Which of 11 crystals of three elements has a formation energy of -2.14 eV/atom, within 0.08 eV/atom? To find out, we calculate the formation energy for one candidate after another with PBE+U in VASP. The mean atomic mass is already known for every candidate and is listed below.

| candidate | mean atomic mass (u) |
|---|---|
| Fe2SiO5 (Cmc2_1) | 27 |
| Gd3CoAu (C2/m) | 146 |
| Cr2CuO4 (spinel) | 33 |
| Sc2Fe4O9 (P2_1/c) | 30 |
| K3CoO3 (C2/m) | 32 |
| Ni3WO6 (R3) | 46 |
| Eu3Pt7C2 (R-3m) | 154 |
| V2Ga4O9 (Pbam) | 35 |
| Fe2Cu2O3 (I4_1/amd) | 41 |
| Cs3CoF5 (P4/mbm) | 61 |
| Gd4Rh4Si3 (C2/c) | 102 |

For crystals of three elements, earlier results suggest that the mean atomic mass and the formation energy mostly rise together, so those with a higher mean atomic mass tend to have a higher formation energy. This guides the choice. Starting with Cr2CuO4, the formation energy is -1.93 eV/atom. That is too high, so a crystal with a lower mean atomic mass is next: Fe2SiO5, whose mean atomic mass is 27 u. It gives -2.14 eV/atom. This crystal therefore fulfils the search, which ends after two runs.